## Selecting crystals of space group C2 by their mean nearest-neighbour distance: a worked example

This search goes through 12 crystals of space group C2 to find one with a mean nearest-neighbour distance of 2.16 Å, within 0.04 Å. Candidates are calculated one by one with CHGNet 0.3.0, using the chgnet package.

For every candidate, the mean atomic mass is already known. It is listed in the table below.

```
candidate      mean atomic mass (u)
LaScHf2O7                        59
Al8Ga2Sb5AsP4                    58
Ga2In2SbAs2P                     84
Li2HfWO6                         47
Nb6AsP5                          66
MgGa2Se2S2                       55
Sn2TeS3                          77
ScTaGe2Pb2                      131
Al3As2PO12                       25
Si2SnCO8                         26
TiGe2O6                          32
Mg2ZnCd2HgTe6                   109
```

The choice is guided by earlier results for crystals of space group C2. In these, the crystals with a higher mean atomic mass mostly also have a larger mean nearest-neighbour distance. The first candidate is Li2HfWO6. Its mean nearest-neighbour distance comes out as 2.00 Å. The value is short of the target, so a crystal with a higher mean atomic mass comes next. For LaScHf2O7, with 59 u, the result is 2.02 Å. This is too low, so the next candidate should have a higher mean atomic mass. We take Nb6AsP5, whose mean atomic mass is 66 u. It gives 2.54 Å. The search ends here without a match. From the results so far and the rule that guided the search, the wanted crystal should have a mean atomic mass between 59 u and 66 u. None of the untried candidates falls in that range. The closest result was that of LaScHf2O7, at 2.02 Å.